Which of 10 crystals of space group Cmc2_1 that contain nitrogen reaches a Young's modulus of 576.5 GPa within 10.0 GPa? We answer this by calculating each candidate in turn with PBE in the unnamed code.

The following table collects the mean nearest-neighbour distance of the candidates, taken from earlier calculations.

| candidate | mean nearest-neighbour distance (Å) |
|---|---|
| GaIn2N3 | 2.0734 |
| Ge2N2O | 1.8063 |
| Ti2N2O | 1.8567 |
| B3PN2 | 1.6614 |
| ScIn2N3 | 2.1420 |
| Si2N2O | 1.6769 |
| Ti2SN2 | 1.9842 |
| In3BN4 | 1.8668 |
| AlIn2N3 | 2.0389 |
| B3P2N | 1.7185 |

Among crystals of space group Cmc2_1 that contain nitrogen, a larger mean nearest-neighbour distance mostly goes with a lower Young's modulus, according to earlier results. The search uses this to pick the next candidate. The first candidate is Si2N2O, and its Young's modulus comes out as 227.5 GPa. Since the value lies below the target, we choose a smaller mean nearest-neighbour distance and calculate B3PN2 (1.6614 Å), which gives 572.5 GPa. That meets the target of 576.5 GPa: B3PN2 gives 572.5 GPa, after two runs in total.